Our goal is to find, among 11 crystals of space group Amm2, a crystal with an effective hole mass of 0.46 mₑ, to within 0.05 mₑ. The effective hole mass is calculated with PBEsol in GPAW, one candidate at a time. The table below lists the band gap for each candidate, taken from earlier calculations.

```
candidate     band gap (eV)
NaLaHf2O6             3.658
Sc2AlGaAs4            0.482
MnZn3Te3Se            0.493
Li6SbAs               0.466
Si7Ge                 0.380
Zn2Cd2Te2SeS          0.453
Al4As3P               1.186
Rb2CaSnBrCl5          2.419
KScZr2O6              3.415
Al2Ga2AsP3            1.262
ZnCd2HgS4             0.641
```

For crystals of space group Amm2, earlier results suggest that a larger band gap mostly goes with a larger effective hole mass. That tells us which candidate to try.

First up is Al2Ga2AsP3, with an effective hole mass of 0.24 mₑ. With the value below the target, Rb2CaSnBrCl5 is tried next for its larger band gap of 2.419 eV. The result is 0.42 mₑ. This is the one, so we stop the search here.